Calculations with PBE in VASP are used to find, among 11 crystals of space group Cc, one whose minimum direct gap equals 2.508 eV within 0.100 eV. One candidate is calculated at a time.

Each candidate's volume per atom has already been calculated. The values are given in the table below.

<table>
<tr><th>candidate</th><th>volume per atom (Å³)</th></tr>
<tr><td>GaCuAsCl</td><td>24.288</td></tr>
<tr><td>SiGeN2O</td><td>13.167</td></tr>
<tr><td>YMg2VO6</td><td>12.715</td></tr>
<tr><td>SiGeSnS6</td><td>25.751</td></tr>
<tr><td>SiGeSnSe6</td><td>29.949</td></tr>
<tr><td>YAlO3</td><td>15.088</td></tr>
<tr><td>YInTe3</td><td>37.545</td></tr>
<tr><td>Al2GaP3</td><td>20.864</td></tr>
<tr><td>GaSbTe3</td><td>36.018</td></tr>
<tr><td>AlGaInN3</td><td>12.592</td></tr>
<tr><td>SiGeSnTe6</td><td>33.601</td></tr>
</table>

Among crystals of space group Cc, a larger volume per atom has mostly gone with a smaller minimum direct gap in earlier results, and the search uses this as a guide.

Calculated first, SiGeSnSe6 has a minimum direct gap of 1.219 eV. This result is too low. A crystal with a smaller volume per atom is therefore next. This is Al2GaP3, with a volume per atom of 20.864 Å³. It gives 1.980 eV. On a straight line through the last two points, the target corresponds to a volume per atom of approximately 14.561 Å³. The nearest remaining crystal, YAlO3 (15.088 Å³), gives 3.766 eV. The search closes here without a result. According to the results collected and the rule used to guide the search, a crystal meeting the aim would have a volume per atom from 15.088 Å³ to 20.864 Å³, and no untried candidate lies in this range. The closest approach, 1.980 eV, belongs to Al2GaP3.